The target is a volume per atom of 8.094 Å³ for AlB2N3 (P3m1), with a tolerance of 0.010 Å³. The setting varied is the pressure. Each run uses rev-vdW-DF2 in VASP. Calculations are available only at 1, 2, 3 and 4 GPa.

The starting point is 1 GPa. There the value is 8.200 Å³.

A result that is too high calls for a change of setting. The change is chosen because pressure lowers the volume per atom. 2 GPa is taken next. It yields 8.092 Å³. This value is close enough to the target. The search is complete.